This work finds, by PBEsol calculations with VASP, the share of Al replaced by B for which the lattice parameter c of Al5InN6 (Cm) equals 7.3392 Å to within 0.0700 Å. The accessible settings are limited to 0, 20, 60, 80 and 100 %.

At 0 %, the initial calculation yields 7.5276 Å. Here the first setting, taken from one end of the range, gave too high a result. Consequently, the search moves to 20 %, which gives 7.2971 Å.

This lies within the tolerance of the target, so the search ends after two runs. By interpolation, a value of exactly 7.3392 Å lies at about 16.3 %.